Finding a crystal with a given elastic constant C11 among crystals that contain germanium

The question is which of 9 crystals that contain germanium has an elastic constant C11 of 145.8 GPa, within 10.0 GPa. The elastic constant C11 is calculated for one candidate at a time, with PET-OMat-S in UPET.

We already have the mean nearest-neighbour distance of each candidate from earlier calculations. The values are as follows.

\begin{tabular}{lrr}
\hline
candidate & structure & mean nearest-neighbour distance (Å) \\
\hline
Ni3PdSiGe & P3m1 & 2.4012 \\
Co3W3SiGe2 & P-62m & 2.3988 \\
Ni2Ru2SiGe & P4mm & 2.3708 \\
TiPdGe & half-Heusler & 2.5803 \\
MnCoRhGe & F-43m & 2.5673 \\
Ca4GeBr4 & P-43m & 2.9501 \\
Na6GeS & P-6m2 & 2.9540 \\
La2Zn3Pd4Ge3 & P6/mmm & 2.7572 \\
Co2GeP & P-6m2 & 2.3251 \\
\hline
\end{tabular}

For crystals that contain germanium, earlier results link mean nearest-neighbour distance and elastic constant C11. When the mean nearest-neighbour distance is larger, the elastic constant C11 is mostly lower. This guides the search.

The search begins with Co2GeP, which gives 211.8 GPa. The value lies above the target. So the next candidate should have a larger mean nearest-neighbour distance. We take Ni3PdSiGe, whose mean nearest-neighbour distance is 2.4012 Å. The result is 282.0 GPa. Ni3PdSiGe did not bring the value closer to the target. The rule of thumb fails in this case. So the mean nearest-neighbour distance does not settle everything. We go on with the search. Since the result is too high, the next candidate has a larger mean nearest-neighbour distance. It is La2Zn3Pd4Ge3, whose mean nearest-neighbour distance is 2.7572 Å. The calculation gives 141.8 GPa. This crystal meets the target within the tolerance. No further candidates are needed.